## The biaxial strain in the (0001) plane at which In6PN5 (P3m1) reaches a given in-plane stress

The task here is to find the biaxial strain in the (0001) plane at which the in-plane stress of In6PN5 (P3m1) comes to -3.2 GPa, within 0.3 GPa. We answer it by calculation with PET-OMAD-S in UPET. We are restricted to the settings -1.6, -0.8, +0.8 and +1.6 %, since these are the only ones for which calculations can be run.

At -0.8 %, the starting point, the result is -1.6 GPa.

The value so far is too high. Since more stretching needs more tensile stress, the next setting lies on the side that corrects this, and it is -1.6 %. It gives -3.4 GPa. This lies within the tolerance of the target, so the search ends after two runs.